Goal: among 14 crystals that contain silicon, find one whose minimum direct gap is 0.81 eV within 0.20 eV. Calculations use r2SCAN in the unnamed code, one crystal at a time. We already have the mean atomic mass for each crystal, listed below.

| candidate | mean atomic mass (u) |
|---|---|
| ZrSi3O8 (P2/m) | 25.29 |
| In2SiF6 (Fm-3m) | 41.30 |
| SiGe7 (Pmm2) | 67.06 |
| YNbSiGeSe8 (I-4m2) | 76.19 |
| HfSiN2O (Cc) | 50.12 |
| HfSi7C8 (R3m) | 29.45 |
| Sr3Si2Sb4 (C2/c) | 89.56 |
| SiO2 (Pa-3) | 20.03 |
| TiSiO4 (P2_1/c) | 23.32 |
| MgTa2SiO8 (P2) | 45.19 |
| Si3GeO8 (P4/mmm) | 23.74 |
| Al2SiGeO7 (Cm) | 24.24 |
| WSiGe2O8 (C2/m) | 40.43 |
| Si4PbC5 (R3m) | 37.96 |

For crystals that contain silicon, those with a higher mean atomic mass mostly have a smaller minimum direct gap. We use this to choose the next candidate.

First candidate: Al2SiGeO7, with 4.55 eV. Since the result is too high, the next candidate has a higher mean atomic mass: SiGe7, at 67.06 u, giving 0.76 eV. This is the crystal we wanted. We stop here.